Finding a crystal with a chosen effective electron mass among crystals that contain tin

Among 9 crystals that contain tin, a crystal is sought whose effective electron mass is 0.863 mₑ, within 0.020 mₑ. Each candidate is calculated in turn with PBE, using GPAW. The crystal structures had been relaxed beforehand with a different method, PBEsol.

The table below lists the band gap for each candidate, taken from earlier calculations.

| candidate | structure | band gap (eV) |
|---|---|---|
| HfSiSnO6 | P1 | 3.295 |
| ZrHfSn2Se8 | C2 | 0.823 |
| Sn3TeSe3S2 | R3 | 0.403 |
| SnSiO4 | P321 | 2.333 |
| SiGeSn2O8 | P2/m | 1.510 |
| Na2MoSnO6 | R-3 | 2.336 |
| Cs6ZnSnS6 | Cm | 2.014 |
| SnSeO4 | Pnma | 2.717 |
| Si6GeSnO16 | C2 | 4.006 |

Among crystals that contain tin, a larger band gap has in earlier results mostly gone with a larger effective electron mass. The search makes use of this. First, SiGeSn2O8 is calculated, giving 0.234 mₑ. Since the result is too low, Si6GeSnO16 is chosen next for its larger band gap of 4.006 eV. The result is 0.874 mₑ. The crystal therefore meets the requirement, and the search stops after two runs.